# Screening crystals that contain tantalum by volume per atom

We are looking for a crystal among 11 crystals that contain tantalum whose volume per atom is 27.74 Å³, give or take 0.30 Å³. Each candidate is calculated separately with rev-vdW-DF2 in VASP 6.6.1.

The following table gives the known mean atomic mass for each candidate.

```
candidate,mean atomic mass (u)
TaWSe2S2 (Pm),97.8
TaPt2SnTe8 (P2/m),142.6
TaWTe2S2 (Cm),114.0
TaS2 (R-3m),81.7
TaSi4Ge2C3 (P3m1),47.5
TaReTe2S2 (P3m1),114.4
TaWMo2S8 (P3m1),67.8
Ta2Al3Ir (P6_3/mmc),105.8
Ta4Se5S3 (Cm),101.2
TaAs (WC type),127.9
ZrHfTaS6 (Cm),71.4
```

We can use a trend from earlier results here. For crystals that contain tantalum, those with a higher mean atomic mass mostly also have a larger volume per atom.

For TaS2, the first crystal we try, the result is 19.61 Å³. The value is below the target, so we go to a higher mean atomic mass. TaAs, with 127.9 u, gives 17.43 Å³. The result for TaAs breaks the rule of thumb, a reminder that the mean atomic mass is not the only factor. The search continues. To bring the result up, we choose TaPt2SnTe8, whose mean atomic mass of 142.6 u is higher. Its result is 27.80 Å³. With this result, the crystal we were after has been found.